We look for the share of Ga replaced by Al at which ZnGa4CdO8 (C2/m) has a band gap of 0.86 eV, within 0.08 eV. The runs use PBE in SIESTA. The available settings are 0, 25, 50, 75 and 100 %. No other settings can be run.

We start at 25 %. The result is 1.12 eV. This is too high. One run does not show which way to go, so we try 75 %. It gives 1.89 eV. A straight line through the last two runs reaches the target near 8 %. The closest available setting is 0 %, which gives 0.72 eV. We found no setting within the tolerance. The target of 0.86 eV lies between the values for 0 % and 25 %. Of these, 0 % is closer, at 0.72 eV. Interpolating between the two gives roughly 9 %.